This record covers a search among 11 crystals of three elements for a transverse speed of sound of 1.279 km/s within 0.100 km/s. The transverse speed of sound of each candidate was calculated individually, using PET-MAD-S 1.6 in UPET 0.3.1.

From earlier calculations, the mean nearest-neighbour distance was available for every candidate:

```
candidate,structure,mean nearest-neighbour distance (Å)
AgBO2,I-42d,1.725
In2MoB2,Imm2,2.097
CuAgBr2,R3m,2.502
Hg4Te3Se,I-42m,2.758
GeSn4C3,Amm2,2.252
TiTaMo2,P2/m,2.726
GaAlSb2,P3m1,2.666
Pd6SiGe2,P-6,2.502
Al2InSb3,P3m1,2.695
Tl3S3N,R3m,2.318
WSiC2,R3m,1.916
```

The candidates were ordered using a trend found in earlier results for crystals of three elements: those with a larger mean nearest-neighbour distance mostly had a lower transverse speed of sound.

A first calculation for Pd6SiGe2 returned 1.892 km/s. To bring the value down, a larger mean nearest-neighbour distance was needed. TiTaMo2, at 2.726 Å, was calculated and returned 2.260 km/s. Against expectation from the mean nearest-neighbour distance, the result for TiTaMo2 moved away from the target. The search was continued. With the result too high, the search moved to a larger mean nearest-neighbour distance: Hg4Te3Se (2.758 Å), which gave 1.240 km/s. This crystal matched the requirement, and the search ended after three runs.